Searching among crystals of space group C2/m for a given effective electron mass

Among 14 crystals of space group C2/m, we seek one whose effective electron mass is 0.684 mₑ, to within 0.010 mₑ. Each candidate is calculated in turn with PBE+D3(BJ), using SIESTA. Earlier calculations provide the band gap for every candidate. These values are collected below.

| candidate | band gap (eV) |
|---|---|
| Ba2LaSbO6 | 3.315 |
| LuAl2GaO6 | 3.245 |
| K4AgAuP2 | 1.117 |
| RbK5I6 | 4.054 |
| In2Si2O7 | 2.578 |
| MgCdCl4 | 3.978 |
| RbK5Br6 | 4.508 |
| GaAgCl4 | 1.918 |
| ZnCd3Cl8 | 3.681 |
| MgZn2SnO4 | 1.071 |
| MgCdS10 | 0.481 |
| InAuCl4 | 0.914 |
| HgH4C4N2Cl2 | 2.316 |
| GaCuCl4 | 0.723 |

Since earlier results for crystals of space group C2/m show that a larger band gap mostly accompanies a smaller effective electron mass, we let the band gap guide the choice.

1. We begin with GaCuCl4, for which the calculation gives 0.638 mₑ.
2. Too low a value calls for a smaller band gap. The next candidate is MgCdS10, at 0.481 eV, and it yields 0.679 mₑ.

The result matches the target of 0.684 mₑ within the tolerance, so this is the crystal we were looking for.